Target electron affinity 2.10 eV, tolerance 0.07 eV, among 10 films that contain carbon. Calculations one candidate at a time, HSEsol in VASP 6.6.1. Geometries come from an earlier relaxation with PBEsol. Band gap of each candidate, from earlier calculations:

```json
[
  {"candidate": "TiSiC2(11-20)", "crystal structure": "P3m1", "film": "6.5 Å", "band gap (eV)": 1.65},
  {"candidate": "SiC(11-20)", "crystal structure": "wurtzite", "film": "10.8 Å, H-capped", "band gap (eV)": 3.64},
  {"candidate": "Si3PbC4(11-20)", "crystal structure": "P3m1", "film": "8.1 Å", "band gap (eV)": 0.79},
  {"candidate": "VInC2(11-20)", "crystal structure": "R3m", "film": "6.8 Å", "band gap (eV)": 0.89},
  {"candidate": "Si3GeC2(010)", "crystal structure": "Cc", "film": "15.1 Å", "band gap (eV)": 0.31},
  {"candidate": "Al2CO(11-20)", "crystal structure": "P-6m2", "film": "8.6 Å", "band gap (eV)": 3.24},
  {"candidate": "Al4C3(11-20)", "crystal structure": "R-3m", "film": "8.3 Å", "band gap (eV)": 1.66},
  {"candidate": "Al6SeC3S2(10-10)", "crystal structure": "P31m", "film": "5.2 Å", "band gap (eV)": 1.55},
  {"candidate": "SnC(10-10)", "crystal structure": "P6_3mc", "film": "6.2 Å, H-capped", "band gap (eV)": 3.10},
  {"candidate": "Al2CS(11-20)", "crystal structure": "R3m", "film": "6.9 Å", "band gap (eV)": 1.88}
]
```

The choice of candidate relies on earlier results for films that contain carbon, in which a larger band gap mostly came with a smaller electron affinity.

First run on Si3PbC4(11-20): 3.92 eV. The result is too high. The next candidate is SnC(10-10), with a larger band gap of 3.10 eV. It gives 2.08 eV. That matches the target within tolerance. The search ends with this crystal.